## Finding the right strain along [100] under uniaxial stress for a chosen volume per atom in VMo3Te2S6 (Pm)

The aim is to find the strain along [100] under uniaxial stress that gives VMo3Te2S6 (Pm) a volume per atom of 19.926 Å³, within 0.009 Å³. This is worked out with a series of calculations using r2SCAN+D3(BJ) in VASP. The possible settings are -0.8, 0, +0.8 and +1.6 %. Runs at other values are not an option.

To begin with, a run at -0.8 % gives 19.814 Å³.
Physics gives a clear hint here, since stretching a crystal usually gives it more volume. As the value so far is too low, the next step is +0.8 %, which yields 19.930 Å³.
With this result inside the tolerance, the search is complete after two runs.